The question was which of 11 films that contain gallium had a work function of 4.192 eV, within 0.050 eV. We calculated the work function one candidate at a time, with PBEsol in GPAW 26.7.0. Earlier calculations gave the mean nearest-neighbour distance of each candidate. The table lists them.

| candidate | crystal structure | film | mean nearest-neighbour distance (Å) |
|---|---|---|---|
| YGaPt(10-10) | P-62m | 18.9 Å | 2.72 |
| BaSrAlGa3(11-20) | P3m1 | 4.4 Å | 2.74 |
| GaInSb2(11-20) | R3m | 6.7 Å | 2.69 |
| Ga3Bi2As(010) | Imm2 | 19.4 Å | 2.56 |
| Ta2GaC(10-10) | P6_3/mmc | 5.4 Å | 2.27 |
| AlGaNiRu(110) | P4mm | 6.3 Å | 2.49 |
| Mn2GaB(010) | Pmn2_1 | 12.9 Å | 2.10 |
| GaSn2Pb2(100) | P2/c | 12.2 Å | 2.86 |
| Al4Ga(001) | C2/m | 18.2 Å | 2.79 |
| ZnAlGa(0001) | R-3m | 13.8 Å | 2.55 |
| NbGaSi2(001) | P2_1 | 15.0 Å | 2.54 |

Earlier results for films that contain gallium showed a pattern. Those with a larger mean nearest-neighbour distance mostly had a smaller work function. This guided the choice.

The first candidate was GaInSb2(11-20). Its work function came out as 4.616 eV. Above the target. A crystal with a larger mean nearest-neighbour distance was needed. We took GaSn2Pb2(100) (2.86 Å), which gave 3.849 eV. From the last two results, a straight line pointed to a mean nearest-neighbour distance near 2.78 Å. We took Al4Ga(001), whose mean nearest-neighbour distance was 2.79 Å. It gave 4.225 eV. This was the crystal we were looking for. The search stopped.